One at a time, 13 crystals of space group P1 are calculated with PBEsol in Quantum ESPRESSO until one gives a band gap of 0.4 eV within 0.1 eV.

From earlier calculations, the volume per atom of every candidate is already known and is given in the following table.

```
candidate    volume per atom (Å³)
HfSiGeO6                   15.874
TiSi2GeN4O2                13.506
Ga3In2AsN4                 14.719
Y2TaNbO8                   11.686
Mg2Zn5CdO8                 12.298
AlIn4SbAs3P                27.464
PtSi3P2                    16.904
Mg3ZnCd2O6                 13.224
GaInP2N4O2                 12.480
ZrHfW2N4O4                 10.821
TaNbTe5Se3                 26.191
Si3Ge5SnPb                 24.230
Si2GeN4                    11.140
```

Guided by earlier results for crystals of space group P1, in which a larger volume per atom mostly accompanies a smaller band gap, the search picks candidates accordingly.

1. First in line is Y2TaNbO8, with a band gap of 2.8 eV.
2. Since the value is too high, Si3Ge5SnPb is tried next, having a larger volume per atom of 24.230 Å³. It yields 0.2 eV.
3. Next is PtSi3P2, whose volume per atom of 16.904 Å³ is smaller. Its result is 0.4 eV.

This identifies the crystal sought, which concludes the search.